For Ba3Ti2SnO9 (P4/mmm), the pressure is sought at which the lattice parameter a equals 4.0345 Å to within 0.0060 Å. The calculations use MACE-MPA-0 in MACE 0.3.16. Runs may be made at 0, 4, 8 and 16 GPa. No other settings are possible.

The search begins at 0 GPa, with a result of 4.0872 Å. As pressure usually shortens the lattice parameters, and the present result is too high, the setting 4 GPa lies on the appropriate side. Its run gives 4.0536 Å.

By a linear estimate from the last two runs, the target lies near 6.3 GPa. The closest available setting, 8 GPa, gives 4.0241 Å. Result: no setting found. The target (4.0345 Å) lies between the values from 4 GPa and 8 GPa, two neighbouring settings, and both miss the tolerance. The closest value is 4.0241 Å, from 8 GPa. A linear estimate between them gives about 6.6 GPa.